This section looks at the volume per atom of Mg7Ta (Fm-3m). We look for the strain along [001] under uniaxial stress where it equals 22.065 Å³, within 0.010 Å³. All runs use EAM in LAMMPS 22 Jul 2025. The runs are limited to 0, +1, +2 and +3 %.

We begin with a run at 0 %. It gives 21.874 Å³. The value so far is too low. We know that stretching a crystal usually gives it more volume. So the next run used +2 %. It gave 22.004 Å³. From the last two runs, a straight line puts the target near +2.9 %. We use +3 %, which is nearest. This gives 22.067 Å³. This is within the tolerance of the target, so the search ends.